A band gap of 1.6 eV, within 0.1 eV, is the target for a search among 12 crystals that contain aluminium. Each candidate is calculated in turn with PBEsol+SOC in VASP. The table below lists the mean nearest-neighbour distance of each candidate, taken from earlier calculations.

| candidate | structure | mean nearest-neighbour distance (Å) |
|---|---|---|
| AlAgO2 | P6_3/mmc | 1.96 |
| Al2SbAs | P-4m2 | 2.53 |
| AlGa3P4 | P-43m | 2.36 |
| LuAl2 | cubic Laves | 2.87 |
| Ga3AlAs4 | P-43m | 2.45 |
| AlBSbP | P3m1 | 2.15 |
| TaAl3 | I4/mmm | 2.71 |
| AlAs | zinc blende | 2.46 |
| AlAgSe2 | P6_3/mmc | 2.47 |
| TiAl3 | I4/mmm | 2.70 |
| NbAlC2 | P-6m2 | 2.18 |
| AlSb | zinc blende | 2.67 |

The choice is guided by earlier results for crystals that contain aluminium, in which a larger mean nearest-neighbour distance mostly came with a smaller band gap. The first candidate is Al2SbAs, with a calculated band gap of 0.4 eV. With the result too low, AlBSbP is calculated next, as its mean nearest-neighbour distance of 2.15 Å is smaller. The value obtained is 0.5 eV. As the last value lies below the target, AlAgO2, with a smaller mean nearest-neighbour distance of 1.96 Å, follows. It yields 1.6 eV. This crystal is therefore the one sought, and the search ends after three runs.